The density of Co3Si (P6_3/mmc) should come to 8.529 g/cm³, give or take 0.010 g/cm³. We vary the strain along [1-100] under uniaxial stress and compute the density with PBEsol in the unnamed code. The available settings are -3, -1.5, 0, +1.5 and +3 %. No other settings can be run.

First run: 0 %, giving 8.419 g/cm³. The value so far is too low. Since stretching a crystal usually lowers its density, the next setting is -3 %. It gives 8.535 g/cm³. This is within the tolerance, so the search ends.